To find which of 13 films that contain cadmium has a work function within 0.1 eV of 5.3 eV, I calculated the candidates in turn with r2SCAN, using VASP. I already had the mean nearest-neighbour distance of every candidate from previous calculations, listed below.

| candidate | crystal structure | film | mean nearest-neighbour distance (Å) |
|---|---|---|---|
| CaCdPb(10-10) | P-62m | 20.0 Å | 3.0879 |
| MgZn2CdO4(010) | Amm2 | 7.9 Å | 1.9101 |
| ScCd3(0001) | P6_3/mmc | 4.8 Å | 2.9689 |
| MgCd3O4(010) | Amm2 | 4.3 Å | 2.0463 |
| ZnCdPt2(110) | P4/mmm | 6.1 Å | 2.6536 |
| Cd3Ni(111) | Cu3Au type | 9.5 Å | 2.7573 |
| Cd3Se2S(001) | Immm | 17.7 Å | 2.7348 |
| Cd2SeS(11-20) | R-3m | 5.9 Å | 2.7134 |
| Li2CdGe(110) | Heusler | 9.0 Å | 2.7777 |
| Cd5Se4S(100) | Immm | 5.9 Å | 2.7501 |
| Cd3Os4Si3(100) | C2/m | 7.0 Å | 2.5148 |
| Cd4HgO5(001) | I4/m | 4.7 Å | 2.3471 |
| CaCdAu2(110) | Heusler | 9.7 Å | 2.9405 |

The choice was guided by earlier results on films that contain cadmium: those with a larger mean nearest-neighbour distance mostly have a smaller work function.

First up was CaCdAu2(110), at 3.4 eV. As the last result was too low, the search moved to a smaller mean nearest-neighbour distance and took MgCd3O4(010) (2.0463 Å), giving 5.3 eV. So this is the crystal I was looking for, and I stopped after two runs.